This workflow looks for the pressure that brings the lattice parameter a of YNi2Si2 (I4/mmm) to 3.940 Å, with a tolerance of 0.004 Å. The calculations use MACE-MPA-0 in MACE 0.3.16. Calculations are possible at 0, 2, 4, 6 and 8 GPa. Settings in between these values are not covered.

The first run, at 4 GPa, gives 3.921 Å. The next setting follows from the fact that pressure usually shortens the lattice parameters. Since the value so far is too low, the run is made at 2 GPa, and the result is 3.943 Å. This result is within the tolerance, so the search ends here.